The task: among 12 crystals that contain phosphorus, find one with a mean nearest-neighbour distance of 2.337 Å, within 0.040 Å. Each candidate takes a rev-vdW-DF2 calculation in Quantum ESPRESSO 7.5, run one after another.

Here are the candidates with their known mean atomic mass:

| candidate | mean atomic mass (u) |
|---|---|
| AlPS4 (I222) | 31.0 |
| SnP (R-3m) | 74.8 |
| NbPC (R-3m) | 45.3 |
| SnPbAsP (R3m) | 108.0 |
| W4PCl (P4mm) | 133.6 |
| Bi4P2Se3 (P-3m1) | 126.1 |
| AlB7P8 (Pmm2) | 21.9 |
| SiSnP2 (R3m) | 52.2 |
| In2PN (P-3m1) | 68.7 |
| TaBiP2Cl2 (P-6m2) | 87.1 |
| TlSbPF (R3m) | 94.0 |
| B6PN5 (R32) | 13.8 |

For crystals that contain phosphorus, earlier results suggest that the mean nearest-neighbour distance is mostly larger when the mean atomic mass is higher. We let this guide the search.

First comes SnP: 2.563 Å. The result is above the target, so we move to a lower mean atomic mass. The crystal SiSnP2, at 52.2 u, gives 2.343 Å. This is the crystal we were looking for.